We looked for the biaxial strain in the (0001) plane that brings the density of W5Ge3 (P6_3/mcm) to 15.21 g/cm³, with a tolerance of 0.02 g/cm³, using PET-MAD-S 1.6 in UPET. Only the settings 0, +0.75, +1.5 and +2.25 % were possible for the runs.

The run at +2.25 % comes out at 15.07 g/cm³.

Since stretching a crystal usually lowers its density and our value was too low, it made sense to try +0.75 % next. That run gave 15.37 g/cm³.

A straight line through the last two runs reaches the target at about +1.55 %. The nearest setting we can use is +1.5 %, and it gives 15.22 g/cm³.

We stopped here, since this result is within the tolerance. In total the search took three runs.